Which of 13 crystals of space group I-42m has a minimum direct gap of 2.612 eV, within 0.100 eV? We calculate the minimum direct gap for one candidate at a time, using PBEsol in VASP.

Earlier calculations give the formation energy for each candidate. They are listed in the table below.

```
candidate   formation energy (eV/atom)
NaLaHf2O6                        -3.36
CaSc2ZrO6                        -3.26
Zn2AlAuTe4                       -0.32
CsLuSn2O6                        -2.00
NaMg2AlSe4                       -1.09
ScAgSn2O6                        -1.73
Cs2GaInSe4                       -0.90
SrCaZr2O6                        -3.38
KHf2SbO6                         -2.69
Rb3TaO8                          -1.52
ScGaAg2S4                        -0.79
Rb2GaInSe4                       -0.90
K2GaInSe4                        -0.90
```

For crystals of space group I-42m, earlier results show that the formation energy and the minimum direct gap mostly move in opposite ways. So a higher formation energy points to a smaller minimum direct gap. I chose candidates with this in mind.

We start with Cs2GaInSe4. The result is 1.861 eV. The result is below the target. The next candidate should have a lower formation energy. We choose ScAgSn2O6, at -1.73 eV/atom. It gives 1.553 eV. ScAgSn2O6 did not behave as expected. Its result is further from the target. This shows that formation energy is not the only factor. We keep searching. Since the result is too low, we look for a lower formation energy. KHf2SbO6 has -2.69 eV/atom. Its result is 1.871 eV. This is too low. So we pick a crystal with a lower formation energy: SrCaZr2O6, with -3.38 eV/atom. It gives 3.772 eV. The last two results give a linear estimate of about -2.96 eV/atom for the formation energy. Among those left, CaSc2ZrO6 is nearest, at -3.26 eV/atom. It gives 2.668 eV. That matches the target of 2.612 eV within the tolerance. The search ends with this crystal.